The task: find one of 8 point defects in crystals that contain scandium whose defect formation energy is 4.129 eV, within 0.400 eV. We calculate candidates one by one with PBEsol in Quantum ESPRESSO.

Earlier work gives us the outward shift of the neighbours for all candidates. The table collects them.

```
candidate  crystal structure                                                                        defect  mean outward shift of neighbours (Å)
YScAl4N6                  Cm                                    Al vacancy (site 2 of 2), cell of 35 atoms                                 0.270
Sc2SO2              P6_3/mmc                                                   O vacancy, cell of 29 atoms                                 0.059
YSc                  WC type  Y-on-Sc antisite, −2.4% biaxial strain in the (0001) plane, cell of 36 atoms                                 0.040
ScTaPb2O6               Amm2                     O vacancy (next to 1 Pb, 1 Sc and 1 Ta), cell of 29 atoms                                -0.031
ScGaIn2O6                 R3                                    In vacancy (site 2 of 2), cell of 39 atoms                                 0.170
YSc2AlN4                C2/m                                            Y-on-Al antisite, cell of 32 atoms                                 0.125
Sc3AlN                 Pm-3m                                            Al-on-N antisite, cell of 40 atoms                                 0.177
Y2Sc2InN5                R3m                              Sc-on-Y antisite (site 2 of 2), cell of 30 atoms                                -0.070
```

Earlier data on point defects in crystals that contain scandium show a trend. Those with a larger outward shift of the neighbours mostly also have a higher defect formation energy. We let this trend guide the search.

The first candidate is the In vacancy in ScGaIn2O6. Its defect formation energy comes out as 7.943 eV.

This is too high. So we pick a crystal with a smaller outward shift of the neighbours: the O vacancy in Sc2SO2, with 0.059 Å. It gives 5.903 eV.

A straight line through the last two results puts the target at an outward shift of the neighbours of about -0.038 Å. The O vacancy in ScTaPb2O6 comes nearest among those left, with -0.031 Å. It gives 5.186 eV.

Above the target. Next comes the Sc-on-Y antisite in Y2Sc2InN5, with a smaller outward shift of the neighbours of -0.070 Å. It gives -0.335 eV.

Compare the remaining candidates with the range from -0.070 Å to -0.031 Å. The results so far and the search rule put the wanted outward shift of the neighbours inside this range. No untried candidate lies inside it. The search therefore ends without a result. Of the crystals computed, the O vacancy in ScTaPb2O6 gives the closest value, 5.186 eV.